The question is which of 12 crystals that contain tellurium has a volume per atom of 26.1 Å³, within 0.9 Å³. I answer it by calculating the candidates one after another with MACE-MPA-0 in MACE. Here is the mean atomic mass of every candidate, known in advance.

| candidate | structure | mean atomic mass (u) |
|---|---|---|
| MoTe2O9 | P-3m1 | 41.26 |
| Li8Te3O | Pm-3m | 37.86 |
| Hg2TeSe | P3m1 | 151.94 |
| TeO3 | Pnma | 43.90 |
| Mg2ZnPbTe4 | R3m | 103.95 |
| Ge2BiSbTe5 | Cm | 123.78 |
| KYHf2Te6 | Amm2 | 125.06 |
| ZnHg2Te2S | P3m1 | 125.64 |
| TiTe2O6 | P2_1/c | 44.34 |
| LaAgTeO | P3m1 | 97.59 |
| Pb3Te2Se | I4/mmm | 159.30 |
| Sc2Ge2Te5 | Cm | 97.02 |

For crystals that contain tellurium, the volume per atom is mostly larger where the mean atomic mass is higher, according to earlier results. This guided my choice.

Starting with ZnHg2Te2S, I get 31.5 Å³ for the volume per atom. The value is above the target. I therefore chose LaAgTeO, with its lower mean atomic mass of 97.59 u, and got 25.9 Å³. This is the crystal I was looking for, so the search ends after two runs.